**Which of the crystals of space group Cm that contain phosphorus has the Debye temperature we want**

The task is to find, among 8 crystals of space group Cm that contain phosphorus, a crystal with a Debye temperature of 297.9 K, to within 7.0 K, calculating one candidate at a time with PBEsol in the unnamed code. Earlier calculations provide the mean nearest-neighbour distance for all of the candidates, collected in this table:

| candidate | mean nearest-neighbour distance (Å) |
|---|---|
| Al4SbAsP2 | 2.4141 |
| AlIn2BP4 | 2.2194 |
| Al3SbAsP | 2.4354 |
| AlGa3P2N2 | 2.0417 |
| In4SbAsP2 | 2.5890 |
| AlInBP3 | 2.1429 |
| Al3GaIn2P6 | 2.3847 |
| Al2InAsP2 | 2.4057 |

So, going by earlier results for crystals of space group Cm that contain phosphorus, a larger mean nearest-neighbour distance mostly means a lower Debye temperature, and that is how the candidate is chosen.

The first candidate is Al4SbAsP2, with a Debye temperature of 399.9 K. The result is too high, so a crystal with a larger mean nearest-neighbour distance comes next: In4SbAsP2, with a mean nearest-neighbour distance of 2.5890 Å. It gives 243.9 K. The value is too low. The next choice is therefore Al3SbAsP, which has a smaller mean nearest-neighbour distance of 2.4354 Å, and its result is 370.8 K. We were aiming for 297.9 K, and combining everything computed so far with the rule we searched by, the wanted crystal should have a mean nearest-neighbour distance between 2.4354 Å and 2.5890 Å. The trouble is that no untried candidate lies in that range. Across three runs, the closest value was 243.9 K, for In4SbAsP2.